Sought: the share of Pt replaced by Pd at which Pt4Si3Ge (Pm) has a formation energy of -0.532 eV/atom, within 0.008 eV/atom. Calculations with PET-MAD-S 1.6 in UPET. Runs are possible only at 0, 25, 50, 75 and 100 %.

Run 1 at 0 %: -0.632 eV/atom. With the value from the extreme setting too low, the search moves inward to 25 %, which gives -0.610 eV/atom. Still short of the target after a step the right way. At 50 %, further on, the result is -0.570 eV/atom. The last two runs, joined by a straight line, put the target near 74 %. At 75 %, the closest setting available: -0.527 eV/atom. That matches -0.532 eV/atom within tolerance, and the search stops here, after four runs.